We look for the biaxial strain in the (100) plane that brings the minimum direct gap of RbFeTe2 (C2/c) to 0.97 eV, allowing a deviation of 0.01 eV. The runs are r2SCAN calculations carried out in VASP. All structures had been relaxed with PBE before the properties were calculated with a different method. Calculations are available only at -1.5, -0.75, 0, +0.75 and +1.5 %, so the answer has to be chosen from among these settings.

We begin at 0 % and obtain 0.92 eV.

This is too low, and with a single run it is not clear which way to go, so a second run is made at +0.75 %. It gives 0.95 eV.

A straight line through the last two runs reaches the target at about +1.25 %. The nearest available setting is +1.5 %, which gives 0.97 eV.

This is within the tolerance, so the search ends here after three runs.